We look for the biaxial strain in the (001) plane at which the volume per atom of Al2NiRu (P4/mmm) reaches 13.18 Å³, within 0.04 Å³, and answer this with PBE calculations in GPAW. We restrict the search to 0, +1, +2 and +3 %, since the setup allows runs at these settings only.

The first run, at +2 %, gives 13.28 Å³.

The result so far is too high. Since stretching a crystal usually gives it more volume, the search moves to 0 %, which gives 12.94 Å³.

By a linear estimate, the target lies at about +1.4 %. The run at +1 %, the nearest available setting, gives 13.10 Å³.

Neither +1 % nor +2 % reaches the tolerance, although 13.18 Å³ lies between their results. The search therefore stops with +1 % as the nearest setting, giving 13.10 Å³, and estimates by a straight line that the target falls at about +1.4 %.